Which of 8 films that contain oxygen has an ionisation energy of 8.55 eV, within 0.08 eV? The ionisation energy is calculated with PBE in GPAW, one candidate at a time. Before these calculations, each structure was relaxed with PBEsol.

Values of band gap for the candidates, taken from earlier calculations:

```json
[
  {"candidate": "Lu2O3(0001)", "crystal structure": "P-3m1", "film": "17.2 Å", "band gap (eV)": 3.7},
  {"candidate": "Si3SeO5(110)", "crystal structure": "–", "film": "11 Å, Se at the surface", "band gap (eV)": 2.7},
  {"candidate": "LaTaSi2O8(100)", "crystal structure": "I-4m2", "film": "10.3 Å", "band gap (eV)": 3.1},
  {"candidate": "SiGeO4(001)", "crystal structure": "P2_1", "film": "14.1 Å", "band gap (eV)": 2.9},
  {"candidate": "SiO2(100)", "crystal structure": "P4_12_12", "film": "5.0 Å", "band gap (eV)": 5.8},
  {"candidate": "CaSO4(110)", "crystal structure": "F-43m", "film": "6.0 Å", "band gap (eV)": 5.1},
  {"candidate": "Si2SO3(0001)", "crystal structure": "–", "film": "7 Å, S at the surface", "band gap (eV)": 3.1},
  {"candidate": "Zn3CdO4(010)", "crystal structure": "Cm", "film": "5.0 Å", "band gap (eV)": 1.3}
]
```

For films that contain oxygen, earlier results link a larger band gap mostly to a higher ionisation energy. The search uses this to choose candidates.

For Si2SO3(0001), the first candidate, the ionisation energy is 6.84 eV. This is too low, so a crystal with a larger band gap comes next: SiO2(100), with 5.8 eV. It gives 8.52 eV. The value falls inside the tolerance, so the search stops with this crystal.